Here the question is which of 9 crystals that contain gallium has a minimum direct gap of 3.98 eV, within 0.10 eV. To answer it, I calculate the minimum direct gap with HSE06@PBE in GPAW 26.7.0, one crystal at a time. The crystal structures used here had already been relaxed with PBEsol.

The mean atomic mass of each candidate is already known and is listed below.

| candidate | structure | mean atomic mass (u) |
|---|---|---|
| AlGa2SbAs2 | Imm2 | 73.01 |
| Al3Ga5N8 | P1 | 33.85 |
| AlGa4As5 | Imm2 | 68.05 |
| Al4GaBN6 | P3m1 | 22.71 |
| GaB2Sb2As | Imm2 | 68.30 |
| Rb3GaO3 | C2/m | 53.45 |
| Al2GaSbP2 | P3m1 | 51.23 |
| Al3Ga2Sb2As3 | Cm | 68.87 |
| Al2Ga3As5 | Cm | 63.77 |

Among crystals that contain gallium, a higher mean atomic mass mostly goes with a smaller minimum direct gap, as earlier results show. This tells me which candidate to try. I start with AlGa4As5, whose minimum direct gap comes out as 1.40 eV. The result lies below the target. Next I take Al3Ga5N8, with a lower mean atomic mass of 33.85 u, and obtain 4.02 eV. So this is the crystal the search was after, and I stop here.